**Among crystals that contain indium: a crystal with a specified minimum optical phonon frequency**

One candidate at a time, the minimum optical phonon frequency of 9 crystals that contain indium is calculated with LDA in CP2K until one comes to 33.3 cm⁻¹ within 4.0 cm⁻¹. For each candidate, the volume per atom from earlier calculations is as follows.

```json
[
  {"candidate": "AlGaInAs3", "structure": "P3m1", "volume per atom (Å³)": 24.0},
  {"candidate": "In2Cu", "structure": "antifluorite", "volume per atom (Å³)": 19.9},
  {"candidate": "In2PN", "structure": "P3m1", "volume per atom (Å³)": 19.8},
  {"candidate": "In2SbAs", "structure": "R3m", "volume per atom (Å³)": 30.7},
  {"candidate": "AlIn2Sb2N", "structure": "I-4m2", "volume per atom (Å³)": 24.8},
  {"candidate": "Al2In2SbP3", "structure": "Pm", "volume per atom (Å³)": 24.3},
  {"candidate": "Sc2InN3", "structure": "I4/mmm", "volume per atom (Å³)": 11.4},
  {"candidate": "ScGa2InO6", "structure": "P-3m1", "volume per atom (Å³)": 11.1},
  {"candidate": "AlInP2", "structure": "P-4m2", "volume per atom (Å³)": 22.3}
]
```

In crystals that contain indium, as earlier results show, a lower minimum optical phonon frequency mostly accompanies a larger volume per atom. The search uses this as a guide.

The first candidate is Sc2InN3, with a minimum optical phonon frequency of 132.0 cm⁻¹. Too high, so the search moves to a larger volume per atom and takes AlIn2Sb2N, with 24.8 Å³. The result is 35.3 cm⁻¹. Target met: AlIn2Sb2N gives 35.3 cm⁻¹, after two runs in all.